At which biaxial strain in its plane does the band gap of In2SeS (single layer) reach 1.297 eV, within 0.010 eV? Calculations with optB88-vdW in SIESTA are used to answer this question. All structures entered the calculations already relaxed, the relaxation having been done with PBE. Calculations are available only at the following settings: 0, +0.5, +1 and +1.5 %.

An initial run is made at +0.5 %, and it gives 1.460 eV.

Too high, then, though one run cannot tell which way to adjust. A second run at +1.5 % produces 1.290 eV. With this result inside the tolerance, the search is complete after two runs.